Which of these 10 crystals of space group Fm-3m has an effective electron mass of 0.296 mₑ, within 0.020 mₑ? We find out by calculating one candidate after another with PBEsol in Quantum ESPRESSO.

Earlier calculations give the band gap for each candidate, as follows.

```json
[
  {"candidate": "Rb2PtCl6", "band gap (eV)": 1.792},
  {"candidate": "NaPF6", "band gap (eV)": 7.242},
  {"candidate": "Na3Sb", "band gap (eV)": 0.489},
  {"candidate": "YF3", "band gap (eV)": 5.852},
  {"candidate": "Rb2KScF6", "band gap (eV)": 6.544},
  {"candidate": "K3Sb", "band gap (eV)": 0.882},
  {"candidate": "Cs2TaNbO6", "band gap (eV)": 1.549},
  {"candidate": "TiSnPb2O6", "band gap (eV)": 2.595},
  {"candidate": "Li3Sb", "band gap (eV)": 0.722},
  {"candidate": "Tl2SnCl6", "band gap (eV)": 2.264}
]
```

For crystals of space group Fm-3m, earlier results point one way: a larger band gap mostly comes with a larger effective electron mass. The choice of candidate follows this.

1. We start with NaPF6, which gives 0.668 mₑ.
2. Above target. Next is TiSnPb2O6, with a smaller band gap of 2.595 eV. Result: 0.282 mₑ.

So this is the crystal we were looking for.